### Search of crystals that contain vanadium for a target basal-plane Drude plasma energy

The search covers 13 crystals that contain vanadium. Target: a basal-plane Drude plasma energy of 2.6 eV, tolerance 0.1 eV. Each candidate is calculated separately with PBEsol in VASP. For each candidate, Fermi velocity is already available from earlier calculations:

```
candidate  structure  mean Fermi velocity (×10⁵ m/s)
VMoC2          P-3m1                           3.116
VB2           P6/mmm                           5.011
TaVGe           P3m1                           3.111
NbVMo2        P4/mmm                           6.833
V2GaC           R-3m                           3.220
TaVC            P3m1                           2.583
TiVSi2          R-3m                           2.796
VWN              R3m                           3.444
ZrVC2          P-6m2                           4.101
VGa2          P6/mmm                           2.801
TaVSi2         P-6m2                           2.835
VMoC            P3m1                           4.699
VPd3          I4/mmm                           2.912
```

Among crystals that contain vanadium, Fermi velocity and basal-plane Drude plasma energy mostly rise together in earlier results: a higher Fermi velocity goes with a higher basal-plane Drude plasma energy. The search uses this. Starting with TiVSi2, the calculated basal-plane Drude plasma energy is 3.6 eV. The last value is too high. Moving to a lower Fermi velocity, the next candidate is TaVC, with 2.583 ×10⁵ m/s. It gives 2.5 eV. This is the crystal sought, and the search ends.